Searching crystals of space group F-43m for a crystal with a target formation energy

I wanted to find which of 13 crystals of space group F-43m has a formation energy of -0.6018 eV/atom, within 0.1000 eV/atom, calculating the formation energy for one candidate at a time with r2SCAN in VASP 6.6.1. From earlier calculations I already have the mean nearest-neighbour distance for every candidate, as shown in the following table.

```
candidate    mean nearest-neighbour distance (Å)
KSrNbSbO6                                 2.1791
HfAlIrRu                                  2.7028
KAgGeF6                                   2.0102
LiCdAuSn                                  2.9223
Ag2AuSn                                   2.9166
Ag2AuBi                                   2.9976
TaW2Mo                                    2.7662
BaSrZrGeO6                                2.1187
BaSrTiNbO6                                2.1693
Fe2PtSi                                   2.5461
In5AuSe8                                  2.6436
TiAlNi4                                   2.4628
Ta4FeTe4Se4                               2.5500
```

To choose among the candidates, I rely on earlier results for crystals of space group F-43m, which show that those with a larger mean nearest-neighbour distance mostly have a higher formation energy. I began with Ag2AuBi, whose formation energy I calculated as 0.1398 eV/atom. The result is above the target. Next came TaW2Mo, with a smaller mean nearest-neighbour distance of 2.7662 Å, which gave -0.1127 eV/atom. To bring the value down, I picked In5AuSe8, with a smaller mean nearest-neighbour distance (2.6436 Å), and got -0.5959 eV/atom. This is the crystal the search was meant to find, and no further candidates need checking.